The search covers 13 crystals of two elements. Target: a bulk modulus of 204.33 GPa, within 10.00 GPa. Each run is one revPBE calculation in SIESTA 5.4.2 for one candidate.

The table lists the volume per atom for each candidate. These values come from earlier calculations.

| candidate | structure | volume per atom (Å³) |
|---|---|---|
| TaC | rock salt | 11.32 |
| TaC | NiAs type | 11.91 |
| FePd3 | Cu3Au type | 14.97 |
| RuSi | CsCl type | 12.84 |
| Ba3Sr | Fm-3m | 57.02 |
| NbW | Cmmm | 17.18 |
| Li3Au | Fm-3m | 15.83 |
| NiSi2 | fluorite | 13.68 |
| CdAu | WC type | 20.02 |
| RuSi | P2_13 | 13.44 |
| MoSb | CsCl type | 18.98 |
| ZrC | rock salt | 13.21 |
| BaSr3 | Fm-3m | 54.53 |

Earlier results for crystals of two elements give a useful rule. A larger volume per atom mostly comes with a lower bulk modulus. So the volume per atom guides the choice.

We start with NiSi2. The result is 144.85 GPa. Since the result is too low, we choose a crystal with a smaller volume per atom. This is TaC (rock salt), at 11.32 Å³. Its result is 318.43 GPa. Since the result is too high, we choose a crystal with a larger volume per atom. This is RuSi (P2_13), at 13.44 Å³. Its result is 201.09 GPa. So the search ends with this crystal, close enough to 204.33 GPa.